The minimum direct gap of crystals that contain indium: a search for a target value

Our goal is a minimum direct gap of 2.98 eV, within 0.10 eV, and the candidates are 12 crystals that contain indium. Each is calculated separately with r2SCAN using the unnamed code. We already have the mean atomic mass for all candidates, and it is listed below.

| candidate | structure | mean atomic mass (u) |
|---|---|---|
| Sc2AlInO6 | P-6m2 | 32.77 |
| Al3In2N5 | R-3m | 38.06 |
| Al5InP6 | C222 | 36.30 |
| AlIn2N3 | C2/m | 49.77 |
| ScGa2InO6 | Imm2 | 39.52 |
| ScAl2InN4 | P-42m | 33.72 |
| GaIn4P5 | R3m | 68.39 |
| In4SeS5 | C2 | 69.86 |
| AlGa2In3As6 | P3m1 | 80.03 |
| GaIn3N4 | P-43m | 58.78 |
| Ga3In2N5 | R-3m | 50.88 |
| YIn4N5 | C2/m | 61.82 |

Earlier results for crystals that contain indium show that those with a higher mean atomic mass mostly have a smaller minimum direct gap. This trend guides the choice of which candidate to try next.

Our first calculation is for AlIn2N3, and it returns a minimum direct gap of 1.74 eV.

That result is too low, so a crystal with a lower mean atomic mass comes next: ScAl2InN4, whose mean atomic mass is 33.72 u. It gives 3.05 eV.

With that, the search is over, since this crystal matches the target within the tolerance after two runs.